## Search for a target Young's modulus among crystals that contain indium

This section searches 11 crystals that contain indium for one whose Young's modulus is 104.74 GPa, within 2.00 GPa. Each candidate is calculated separately with PET-OMat-S in UPET.

Earlier calculations give the following values of volume per atom for the candidates.

\begin{tabular}{lr}
\hline
candidate & volume per atom (Å³) \\
\hline
Al2InAs3 (P3m1) & 25.4 \\
AlInAs2 (P4/mmm) & 21.3 \\
LuMgAl3In3 (P-4m2) & 21.4 \\
Ga3InAs2N2 (Pm) & 18.2 \\
Sc3AlInN5 (R3m) & 11.2 \\
Ga3InAs2N2 (P3m1) & 18.3 \\
GaIn3BiAs3 (Amm2) & 30.7 \\
BaSrIn4Bi4 (P-3m1) & 38.6 \\
Al2GaIn3As3P3 (P31m) & 25.0 \\
Ga3InBAs5 (R3m) & 22.9 \\
AlIn2PN2 (Pm) & 16.9 \\
\hline
\end{tabular}

For crystals that contain indium, a larger volume per atom has in earlier results usually been accompanied by a lower Young's modulus. The next candidate was selected accordingly.

1. For the first candidate, Ga3InAs2N2 (P3m1), the Young's modulus comes out as 60.82 GPa.
2. This result is too low, so a crystal with a smaller volume per atom is taken next: Sc3AlInN5, with 11.2 Å³. It gives 286.43 GPa.
3. A linear estimate based on the two most recent results suggests a volume per atom near 16.9 Å³. Calculated next is AlIn2PN2, the nearest remaining at 16.9 Å³, giving 110.36 GPa.
4. The straight line through the two latest results indicates a volume per atom of about 17.1 Å³. Among those left, Ga3InAs2N2 (Pm), at 18.2 Å³, is nearest. It yields 104.41 GPa.

Its value lies within the tolerance, and it is thus the crystal sought.